Screening crystals that contain tin for a target maximum zone-centre phonon frequency without LO shift

The maximum zone-centre phonon frequency without LO shift of 14 crystals that contain tin is to be calculated with MACE-MPA-0 in MACE, one candidate at a time, until one meets 251.5 cm⁻¹ within 40.0 cm⁻¹.

The mean nearest-neighbour distance of each candidate is known from earlier calculations and is listed in the following table.

```json
[
  {"candidate": "Ga3Sn", "structure": "Cm", "mean nearest-neighbour distance (Å)": 2.598},
  {"candidate": "Ag5PdSn2", "structure": "Pmm2", "mean nearest-neighbour distance (Å)": 2.893},
  {"candidate": "HfTiSn2O8", "structure": "P-1", "mean nearest-neighbour distance (Å)": 2.021},
  {"candidate": "ZrHfSn2O6", "structure": "Fm-3m", "mean nearest-neighbour distance (Å)": 2.245},
  {"candidate": "CoAuSn8", "structure": "C222", "mean nearest-neighbour distance (Å)": 2.720},
  {"candidate": "Ge3Sn", "structure": "P6_3mc", "mean nearest-neighbour distance (Å)": 2.528},
  {"candidate": "RuSnPb2O6", "structure": "Pmm2", "mean nearest-neighbour distance (Å)": 2.134},
  {"candidate": "EuSnN2", "structure": "P3m1", "mean nearest-neighbour distance (Å)": 2.156},
  {"candidate": "MgSn2PbO6", "structure": "P4/mmm", "mean nearest-neighbour distance (Å)": 2.185},
  {"candidate": "SnPbB2O6", "structure": "R-3", "mean nearest-neighbour distance (Å)": 1.577},
  {"candidate": "GaCuSn2O6", "structure": "R3", "mean nearest-neighbour distance (Å)": 2.031},
  {"candidate": "SnSiO4", "structure": "Fmmm", "mean nearest-neighbour distance (Å)": 1.723},
  {"candidate": "GaSnBO4", "structure": "Pnma", "mean nearest-neighbour distance (Å)": 1.661},
  {"candidate": "Si14GeSn", "structure": "P-42m", "mean nearest-neighbour distance (Å)": 2.395}
]
```

Among crystals that contain tin, a larger mean nearest-neighbour distance has mostly gone with a lower maximum zone-centre phonon frequency without LO shift in earlier results, which helped direct the search.

1. The first candidate is RuSnPb2O6, whose maximum zone-centre phonon frequency without LO shift comes out as 688.4 cm⁻¹.
2. Since the result lies above the target, we turn to a crystal with a larger mean nearest-neighbour distance, namely Ga3Sn (2.598 Å), which yields 184.9 cm⁻¹.
3. A straight line through the last two results puts the target at a mean nearest-neighbour distance of about 2.537 Å. Of the remaining candidates, Ge3Sn comes closest (2.528 Å), and it gives 239.3 cm⁻¹.

The search thus ends with this crystal as the one that was sought.